We want the biaxial strain in the (001) plane at which NaMgAs (P4/nmm) has a minimum optical phonon frequency of 95.9 cm⁻¹, to within 0.7 cm⁻¹. The runs below use PBEsol in VASP. For this question, the choice is limited to -2.25, -1.5, -0.75 and 0 %, since those are the only settings at which runs are possible.

The first run, at 0 %, gives 89.5 cm⁻¹.

Starting from an extreme setting, the first result was too low. Settings on that side are exhausted by definition, so we move inward to -0.75 %. The result there is 90.2 cm⁻¹.

We moved toward the target but did not reach it, so we continue to -2.25 %. The result is 97.9 cm⁻¹.

The target is bracketed by -2.25 % and -0.75 %. A run at -1.5 %, in between, gives 94.2 cm⁻¹.

The target of 95.9 cm⁻¹ is bracketed by -2.25 % and -1.5 %, two neighbouring settings, and no available setting hits it within the tolerance. We report -1.5 % as the closest, at 94.2 cm⁻¹. Drawing a straight line between the two results gives a crossing at about -1.84 %.